Setting the mean nearest-neighbour distance of IrSb3 (Im-3) through the strain along [111] under uniaxial stress

The question here is at which strain along [111] under uniaxial stress the mean nearest-neighbour distance of IrSb3 (Im-3) reaches 2.6300 Å, within 0.0006 Å. I answered it with r2SCAN calculations in VASP 6.6.1. Keep in mind that we can run it at -1.6, -0.8, 0, +0.8 and +1.6 %, and at no other setting.

At 0 %, the first calculation gave 2.6354 Å. Up to now the value is too high. It is known that stretching a crystal usually moves its atoms apart. Following that, the search moves on to −0.8 %, where the result is 2.6298 Å. This result is close enough to 2.6300 Å, so no further runs are needed. The search took two runs in total.